Among 12 crystals of space group P3m1 that contain arsenic, we look for one with a volume per atom of 27.5 Å³ within 0.4 Å³, calculating candidates one at a time with SevenNet-0 in SevenNet.

The mean atomic mass of each candidate is already known:

```
candidate   mean atomic mass (u)
In3SbAsP                   95.35
In3TlAs4                  106.07
Ga3As2P                    65.00
NiPtAsI                   113.90
AlIn2Sb2As                 95.84
Hg2AsI                    150.75
GaIn2As3                   87.35
GaB3Sb2As2                 61.94
In3As2P                    87.55
GaIn2As2P                  80.03
Al3As2P                    43.63
Al6AsP5                    32.64
```

For crystals of space group P3m1 that contain arsenic, earlier results indicate that the volume per atom is mostly larger where the mean atomic mass is higher. This guides the choice.

The search begins with AlIn2Sb2As, with a volume per atom of 32.1 Å³.

A lower mean atomic mass should lower the result, so Ga3As2P (65.00 u) is calculated next, giving 22.7 Å³.

Linearly, the last two results point to a mean atomic mass of about 80.75 u. Among the remaining candidates, GaIn2As2P (80.03 u) is closest. It gives 26.6 Å³.

A straight line through the last two results puts the target at a mean atomic mass of about 83.50 u. Of those left, GaIn2As3 (87.35 u) comes nearest and gives 27.7 Å³.

It is thus the crystal sought, identified after four runs.